The search looks among 12 crystals with the zinc-blende structure for one with a formation energy of -0.6116 eV/atom, within 0.1000 eV/atom. Each candidate is calculated in turn with LDA in GPAW.

The table lists the candidates with their mean nearest-neighbour distance. The values come from earlier calculations.

| candidate | mean nearest-neighbour distance (Å) |
|---|---|
| CdO | 2.16 |
| ZnTe | 2.59 |
| LiF | 1.85 |
| AlN | 1.88 |
| TiGe | 2.46 |
| ZnSe | 2.41 |
| NaF | 2.15 |
| GeSn | 2.62 |
| HgO | 2.23 |
| ZnO | 1.94 |
| AlP | 2.35 |
| MoN | 1.97 |

For crystals with the zinc-blende structure, earlier results link a larger mean nearest-neighbour distance with a higher formation energy in most cases. The choice of the next candidate followed this rule. The search begins with GeSn, which gives 0.0275 eV/atom. This is too high. A crystal with a smaller mean nearest-neighbour distance is next. This is ZnSe, with a mean nearest-neighbour distance of 2.41 Å. It gives -0.6722 eV/atom. The crystal meets the condition. The search took two runs.